Screening crystals that contain phosphorus for a chosen maximum zone-centre phonon frequency without LO shift

Calculations with PBE in VASP, one candidate at a time, are to find which of 12 crystals that contain phosphorus has a maximum zone-centre phonon frequency without LO shift of 626.71 cm⁻¹ within 20.00 cm⁻¹.

The table below lists the volume per atom of every candidate, taken from earlier calculations.

| candidate | structure | volume per atom (Å³) |
|---|---|---|
| BaCd2P2 | P-3m1 | 26.2 |
| AlBP2 | R3m | 16.2 |
| GaBP2 | P3m1 | 16.0 |
| In5SbAsP3 | R3m | 29.0 |
| InBP2 | P-4m2 | 18.1 |
| Si3P4 | P6_3 | 21.7 |
| Mo4BP2C | P-3m1 | 12.8 |
| RuAsP | Pmn2_1 | 15.9 |
| Ga4As3P | R3m | 23.0 |
| In2SbP | R-3m | 25.1 |
| Mg4PI5 | P-62m | 35.8 |
| KAg2PS4 | I-42m | 23.4 |

Since earlier results for crystals that contain phosphorus mostly pair a larger volume per atom with a lower maximum zone-centre phonon frequency without LO shift, the search is steered accordingly.

For GaBP2, the first candidate, the maximum zone-centre phonon frequency without LO shift comes out as 695.57 cm⁻¹. Since the result is too high, InBP2 is taken next, with its larger volume per atom of 18.1 Å³. It gives 627.93 cm⁻¹. The search ends with InBP2, whose value of 627.93 cm⁻¹ meets the target, after two runs.